The question addressed here is what number of layers gives AlCl3 (C2/m) an ionisation energy of 7.487 eV, allowing a deviation of 0.007 eV. It is answered by calculations with PBE+D3(BJ) in GPAW. The setting may take the values 1, 2, 3 and 5 layers and no others.

A first calculation at 3 layers gives a value of 7.445 eV. As the value falls short of the target and the direction is not yet known, the next run is placed at 5 layers. It gives 7.414 eV.

As the previous step moved away from the target, the search turns to 1 layer, on the opposite side. The result is 7.560 eV. With the target bracketed by 1 layer and 3 layers, a run at 2 layers, between the two, gives 7.486 eV. This result is close enough to the target, within the stated tolerance, and the search ends at this point.